I wanted to find out which of 11 crystals that contain aluminium had an elastic constant C44 of 66 GPa, within 4 GPa. The candidates were calculated one at a time with SevenNet-l3i5 in SevenNet 0.13.0.

From earlier calculations, the formation energy of every candidate was already known. These values are listed below.

```
candidate           formation energy (eV/atom)
Al3Te2S (P-3m1)                        -0.2444
Al2In4As3P3 (P3m1)                     -0.3136
Ti4AlN5 (R-3m)                         -1.6510
AlGaO3 (R-3)                           -2.4137
YSc2AlN4 (I4/mmm)                      -1.5654
AlGa3Cu4O8 (P-3m1)                     -1.5117
AlBN2 (R3m)                            -0.9599
Al2Co2Cu (I4/mmm)                      -0.3395
MgAlInO4 (R3m)                         -2.4018
AlNiPtIr (R3m)                         -0.3119
Sr2TaAlO6 (P4/mcc)                     -3.0286
```

Earlier results showed a trend for crystals that contain aluminium: those with a higher formation energy mostly had a lower elastic constant C44. This guided which candidate was tried.

The first candidate was AlGa3Cu4O8, with a calculated elastic constant C44 of 31 GPa.

This was too low, so a crystal with a lower formation energy was chosen next: MgAlInO4, whose formation energy was -2.4018 eV/atom. It gave 64 GPa.

Since this was close enough to 66 GPa, this crystal was the one looked for and the search ended after two runs.